We look for the biaxial strain in the (110) plane that brings the mean nearest-neighbour distance of Zr3HfO8 (P-42m) to 2.0572 Å, to within 0.0004 Å, with PBEsol calculations run in VASP. Only -3, -2, -1 and 0 % are available as settings for the runs.

The run at 0 % comes first and returns 2.0659 Å. So far the result is too high, and stretching a crystal usually moves its atoms apart. The search therefore moves to −1 % and obtains 2.0647 Å. Right direction, too small a step. The next run is further on, at −2 %, and gives 2.0639 Å. The value moved toward the target without reaching it. Going further, to −3 %, gives 2.0572 Å. The result is close enough to 2.0572 Å, and the search ends here.